## Finding the shear strain between [0001] and [1-100] that gives WN (WC type) a chosen mean nearest-neighbour distance

The task is to find the shear strain between [0001] and [1-100] at which WN (WC type) has a mean nearest-neighbour distance of 2.16 Å, give or take 0.01 Å. We use HSE06 in the unnamed plane-wave code and try one setting after another. Only 0, +2.25, +4.5 and +6.75 % are available as settings for the runs, and any answer must be chosen from among them.

To get started, we calculate at 0 % and obtain 2.18 Å. Since the first run sat at the edge of the available settings and its value was too high, all remaining candidates lie on one side. Of these, +4.5 % comes next, and it gives 2.13 Å.

From a linear estimate based on the latest two runs, the target should be reached at about +1.8 %. We choose +2.25 % as the nearest setting and obtain 2.16 Å. The result lies within the tolerance, which means the search is finished. Reaching 2.16 Å took three runs.

All the runs from this walk-through are gathered in the next table, listed from first to last.

| strain (%) | mean nearest-neighbour distance (Å) |
|---|---|
| 0 | 2.18 |
| 4.5 | 2.13 |
| 2.25 | 2.16 |